### A prescribed density for Ni4SiSn3 (Pm) and the biaxial strain in the (010) plane required to reach it

The following question is considered: at which biaxial strain in the (010) plane is a density of 8.19 g/cm³ obtained for Ni4SiSn3 (Pm), within 0.01 g/cm³? It is answered by calculations with r2SCAN in VASP. The settings open to calculation are restricted to -1.5, 0, +1.5 and +3 %.

The starting point is -1.5 %, for which 8.34 g/cm³ is found.

The value obtained so far is too high. Since stretching a crystal usually lowers its density, the next run is made at +1.5 %, which gives 8.19 g/cm³.

Since this falls within the tolerance, the search is complete, two runs having been made.